Candidates from a set of 11 crystals of space group C2 are calculated one at a time with PBE+D3 in CP2K 2026.2, until one shows a band gap of 3.58 eV within 0.10 eV. The calculations start from structures relaxed with PBE. The table below lists the mean atomic mass of each candidate, which is known beforehand.

| candidate | mean atomic mass (u) |
|---|---|
| Al10Ga2C3 | 30 |
| SiGe3Sn2N8 | 43 |
| Si3GeO8 | 24 |
| SnSiO4 | 35 |
| Si3SnO8 | 28 |
| GaInAs2 | 84 |
| BaCuB2O5 | 34 |
| Al2Ga2Sb3As | 79 |
| Na2BiSbO4 | 55 |
| SiGe3O8 | 31 |
| Al4Ga8C3 | 47 |

The choice follows a trend from earlier results for crystals of space group C2: those with a higher mean atomic mass mostly show a smaller band gap.

Starting with Al4Ga8C3, we find a band gap of 0.00 eV. The value falls short of the target, and we choose Si3GeO8, whose mean atomic mass is lower at 24 u. It gives 4.67 eV. Since the result is too high, the next candidate has a higher mean atomic mass. For SnSiO4 (35 u), we obtain 2.82 eV. The last two results place the target at a mean atomic mass of about 30 u on a straight line. Nearest among the remaining crystals is Al10Ga2C3 (30 u), which gave 0.00 eV. Here Al10Ga2C3 breaks the expected trend, ending further from the target, and mean atomic mass therefore cannot decide alone. The search continues. Being below the target, this points to a crystal with a lower mean atomic mass, and Si3SnO8, at 28 u, yields 3.50 eV. This crystal therefore matches the target of 3.58 eV, and the search stops after five runs.